The question is which share of Sb replaced by Bi brings the density of SbSBr (Pnma) to 6.037 g/cm³, within 0.080 g/cm³. Calculations with PBE+D3(BJ) in GPAW answer it. Runs are possible only at 0, 25, 50, 75 and 100 %.

The first run, at 50 %, gives 5.810 g/cm³. The value is too low, and one run gives no direction. So the next run is at 0 %. It gives 4.976 g/cm³.

A straight line through the last two runs reaches the target near 64 %. The nearest available setting is 75 %. It gives 6.218 g/cm³. The results for 50 % and 75 % straddle 6.037 g/cm³. These settings are neighbours. Neither result is close enough. 75 % gives the nearest value, 6.218 g/cm³. A straight line between the two results meets the target near 64 %.